**Searching films that contain mercury for a target band gap**

Using PBEsol in GPAW 26.7.0, the band gap was computed candidate by candidate to find, among 9 films that contain mercury, one at 0.29 eV within 0.04 eV.

The following table lists the candidates together with their mean nearest-neighbour distance, taken from earlier calculations.

| candidate | crystal structure | film | mean nearest-neighbour distance (Å) |
|---|---|---|---|
| ZnCdHgTe3(11-20) | P3m1 | 9.0 Å | 2.6778 |
| Hg3Te2Se(11-20) | P3m1 | 4.5 Å | 2.6703 |
| Zn2HgTe3(11-20) | P3m1 | 6.6 Å | 2.6186 |
| CdHgTeS(11-20) | – | 8 Å, Te at the surface | 2.5699 |
| KHg2(110) | – | 11 Å, Hg at the surface | 3.1581 |
| CsHgSe(001) | – | 7 Å, Cs at the surface | 2.9612 |
| HgCdSe2(11-20) | P3m1 | 4.3 Å | 2.5563 |
| Cd2HgSe2S(100) | Imm2 | 6.4 Å | 2.5456 |
| Zn2HgTe2Se(11-20) | P3m1 | 8.6 Å | 2.5468 |

Previous results on films that contain mercury showed the mean nearest-neighbour distance and the band gap mostly moving in opposite directions, those with a larger mean nearest-neighbour distance having a smaller band gap. This guided the search. For ZnCdHgTe3(11-20), calculated first, the band gap came out as 1.20 eV. This result was too high, so a crystal with a larger mean nearest-neighbour distance was taken next: CsHgSe(001), with 2.9612 Å, gave 1.03 eV. To lower the result, we selected KHg2(110), whose mean nearest-neighbour distance of 3.1581 Å was larger, and obtained 0.00 eV. The interval from 2.9612 Å to 3.1581 Å in mean nearest-neighbour distance was indicated by the results and the search rule as the location of the wanted crystal. No untried candidate lay within it, so the search was closed. The closest computed value was that of KHg2(110), 0.00 eV.